### Finding the biaxial strain in the (001) plane that gives Fe3C2 (I4/mmm) a set density

Task: find the biaxial strain in the (001) plane at which the density of Fe3C2 (I4/mmm) reaches 6.818 g/cm³ within 0.007 g/cm³, using PBE calculations in VASP 6.6.1. Only the settings 0, +0.5, +1 and +1.5 % are available for runs.

The first run, at 0 %, gives 6.920 g/cm³.

The current value is too high. As stretching a crystal usually lowers its density, +1 % is the setting to try next. It gives 6.821 g/cm³. This is within the tolerance of the target, so the search ends.